The aim is to find, among 12 crystals that contain calcium, one with a bulk modulus of 78 GPa within 5 GPa. Candidates are calculated one at a time with SevenNet-l3i5 in SevenNet 0.13.0.

For each candidate, previous calculations provide the formation energy, as shown below.

```
candidate                  formation energy (eV/atom)
Ca2Ge3O8 (C2/m)                                 -2.16
SrCaSn2O6 (Fm-3m)                               -2.12
BaCaHf2O6 (Pmm2)                                -3.33
Ca2Zr2SO5 (Pmn2_1)                              -2.95
Ca4TeCI2 (C2/m)                                 -1.09
Ca9GeSn2O3 (P-3m1)                              -1.61
CaLi2ZrS4 (Pc)                                  -1.59
Ca2AuO3 (C2/m)                                  -1.94
CaTaO3 (cubic perovskite)                       -2.76
CaCuH3 (cubic perovskite)                       -0.31
SrCaRu2O6 (P4/mmm)                              -1.69
Ca3MgO (Pm-3m)                                  -1.16
```

The choice is guided by earlier results for crystals that contain calcium: in these, a higher formation energy mostly accompanies a lower bulk modulus.

For the first candidate, Ca4TeCI2, the bulk modulus is found to be 22 GPa.

The result falls short of the target, so the search turns to a lower formation energy. With Ca2AuO3, whose formation energy is -1.94 eV/atom, the value is 81 GPa.

This crystal fulfils the requirement. No further candidates are examined.